At what strain along [100] under uniaxial stress does the transverse strain of ZnCdW2O8 (P2) reach -0.386 %, within 0.050 %? We answer this with calculations using SevenNet-l3i5 in SevenNet. Only the following settings are available for runs: -1.6, -0.8, +0.8 and +1.6 %.

The run at +1.6 % comes first and gives -0.509 %. Our current result is too low. We know that a crystal that is stretched in one direction usually shrinks across it, and this tells us to move to -0.8 %. There the value is 0.264 %. The target lies between the results at -0.8 % and +1.6 %, so we try +0.8 %, which lies between them. It gives -0.258 %. No setting meets the target of -0.386 %. Its value lies between the results for the neighbouring settings +0.8 % and +1.6 %, but both miss the tolerance. The nearer one is +1.6 %, which gives -0.509 %. Interpolating linearly between them, the target would be reached at about +1.21 %.

For reference, all runs are collected in the following table in the order they were made.

| strain (%) | transverse strain (%) |
|---|---|
| 1.6 | -0.509 |
| -0.8 | 0.264 |
| 0.8 | -0.258 |